The target is a net spin moment per atom of 1.073 μB for TiN (rock salt), with a tolerance of 0.060 μB. The setting to be varied is the share of Ti replaced by Cr. All runs use PBEsol+SOC in VASP 6.6.1. Each structure had first been relaxed with a different method, r2SCAN. The choice of setting is limited. A run can be made at 25, 50, 75 and 100 % only.

The first run, at 25 %, gives 0.298 μB. The value from the first run is too low. That run used the outermost setting, so nothing lies further in that direction. We therefore turn to 75 %, and obtain 0.947 μB. The step was in the right direction but too small. The next setting is 100 %. There the value is 1.226 μB. Neither 75 % nor 100 % gives a result within the tolerance, although the target of 1.073 μB lies between them. No other setting lies in between. The closest result is 0.947 μB, from 75 %. A straight line between the two points meets the target near 86 %.